This page records a search for the pressure that gives Cs2InAgBr6 (Fm-3m) a lattice parameter a of 10.604 Å, within 0.030 Å. All runs were made with PBEsol in VASP 6.6.1. No settings other than 0, 1.5, 3, 4.5 and 6 GPa are accessible for the runs.

At 4.5 GPa, a value of 10.507 Å is found in the first run. Because pressure usually shortens the lattice parameters, a value that is too low indicates on which side the next setting should lie. The setting 3 GPa was taken and yielded 10.619 Å. Since the tolerance is satisfied, the search stops at this point, after two runs.